Screening point defects in crystals that contain nitrogen for maximum gap near the Fermi level

Exercise: which of 8 point defects in crystals that contain nitrogen has a maximum gap near the Fermi level of 1.06 eV, within 0.04 eV? The maximum gap near the Fermi level is calculated one candidate at a time with PBEsol in Quantum ESPRESSO.

The distance to the site's neighbours of each candidate is known from earlier calculations and is listed below.

```
candidate,crystal structure,defect,mean distance to neighbours (Å)
YGa2InN4,I-4,"Ca-doped, cell of 32 atoms",2.3048
Si3Ge3N8,R3,"S-doped, cell of 28 atoms",2.1951
Al2Ga3N5,Cm,10% O,2.0015
ScAlGa2N4,P-42m,"Pb-doped, cell of 32 atoms",2.2886
Sc4AlInN6,Cm,25% Cd,2.3459
BN,wurtzite,"P-doped, cell of 48 atoms",1.7882
YSc2In2N5,R3m,16.7% Ti,2.1610
Al5InN6,P3m1,"Mg-doped, cell of 48 atoms",2.0400
```

Earlier results for point defects in crystals that contain nitrogen show that those with a larger distance to the site's neighbours mostly have a smaller maximum gap near the Fermi level. This guides the choice of the next candidate. Start with Mg-doped Al5InN6. The result is 1.68 eV. This result is too high. A crystal with a larger distance to the site's neighbours is tried next. That is YSc2In2N5 with 16.7% Ti, with a distance to the site's neighbours of 2.1610 Å. It gives 1.06 eV. The result for YSc2In2N5 with 16.7% Ti, 1.06 eV, satisfies the condition. The search ends after two runs.